# Matching a wanted minimum direct gap within crystals of space group R-3m

This search runs through 8 crystals of space group R-3m one by one. It stops at a minimum direct gap of 4.871 eV, within 0.100 eV. All calculations use PBEsol0 in VASP. The structures were relaxed beforehand with PBEsol. For every candidate, the mean atomic mass is already known:

```
candidate  mean atomic mass (u)
LiCoSe2                      56
LiCoO2                       24
Na5BrCl4                     34
Pb2TeS                      144
K5CuSb2                      63
RbLaO2                       64
RbScO2                       41
RbYO2                        52
```

Earlier results cover crystals of space group R-3m. In these, the minimum direct gap is mostly smaller where the mean atomic mass is higher. The search uses this as a guide. The first candidate is LiCoSe2. Its minimum direct gap comes out at 2.389 eV. The result falls short of the target. So the search moves to a lower mean atomic mass, picking LiCoO2 (24 u). The result is 4.820 eV. The result matches 4.871 eV. This crystal is the answer.